Which of 12 crystals that contain tin has a band gap of 3.598 eV, within 0.100 eV? The band gap is calculated for one candidate at a time with PBEsol+U in VASP. The geometries were not optimised in these runs but taken from relaxations performed with r2SCAN. The mean atomic mass of each candidate is already known and is listed below.

```
candidate,structure,mean atomic mass (u)
Li2ZnSnS4,Pc,40.8
Sr2TiSnO6,Fm-3m,43.8
Li2MgSnS4,Pc,35.6
SnSiO4,Imm2,35.1
Ba2TiSnO6,Fm-3m,53.7
Ti2GeSnO8,P3,34.6
HfSn3O8,C222,55.2
Li2MnSnS4,Pc,39.5
TiSnPb2O6,Fm-3m,67.7
Ca2TiSnO6,Fm-3m,34.3
BaSnO3,cubic perovskite,60.8
ZnSnO2,Pm,54.0
```

In earlier results for crystals that contain tin, the mean atomic mass and the band gap mostly move in opposite directions, so that a higher mean atomic mass tends to accompany a smaller band gap. This informs the choice of candidate.

The search starts with Sr2TiSnO6, and the result is 3.350 eV. Since the value falls short of the target, the next candidate has a lower mean atomic mass. This is Li2ZnSnS4 (40.8 u), which yields 2.296 eV. For Li2ZnSnS4, the result departs from the target despite the trend, which indicates that factors other than mean atomic mass play a part. The search goes on. Since the value falls short of the target, the next candidate has a lower mean atomic mass. This is Ti2GeSnO8 (34.6 u), which yields 3.656 eV. This is the crystal that was sought, and the search ends here.